At what pressure does the melting point of WSi2 (I4/mmm) come to 2544 K, within 40 K? I answered this with r2SCAN calculations in VASP. A machine-learned potential gave a first melting point, which was then corrected to r2SCAN. For this part of the report, the only settings that could be modelled were 0, 5, 10, 15 and 20 GPa.

The first run, at 20 GPa, gives 3088 K. The first run used the setting at one end of the available range, and the value it gave was too high. This meant that only the settings on one side of it were left to try, so the next run used 15 GPa, which gave 2935 K. A linear estimate based on the last two runs gives about 2.2 GPa. The nearest available setting is 0 GPa, and there the result is 2271 K. A straight line through the last two runs reaches the target at about 6.2 GPa. The nearest available setting is 5 GPa, which gives 2561 K. Since this is within the tolerance, the search stopped at this point, having taken four runs.